The task was to find a crystal with an elastic constant C11 of 189.0 GPa, within 10.0 GPa, among 11 crystals of space group P6_3/mmc. Calculations used PBEsol in GPAW 26.7.0, one crystal after another.

Earlier work had computed the volume per atom for all candidates. The values follow.

```
candidate,volume per atom (Å³)
RbLiS,24.6
Ti3Ga,15.8
TiBeSi,12.4
KLiS,22.2
C,5.6
MgI2,40.3
Pd,14.6
NaAuTe,26.1
TiAlMo2C2,11.9
CsLiS,27.0
NaLiS,17.5
```

We relied on a trend seen in crystals of space group P6_3/mmc. Where the volume per atom was larger, the elastic constant C11 was mostly lower. The next candidate was picked on that basis. First came RbLiS. Its elastic constant C11 was 59.3 GPa. The result was below the target. We chose KLiS, whose volume per atom was smaller at 22.2 Å³. It gave 68.5 GPa. That was too low. So a crystal with a smaller volume per atom came next: NaLiS, with 17.5 Å³. It gave 85.4 GPa. This was too low. We picked Pd, with a smaller volume per atom of 14.6 Å³. The result was 273.9 GPa. Fitting a straight line to the last two results gave a volume per atom of about 15.9 Å³. The next run was on Ti3Ga, with 15.8 Å³. The value was 194.7 GPa. This crystal met the target of 189.0 GPa. The search ended.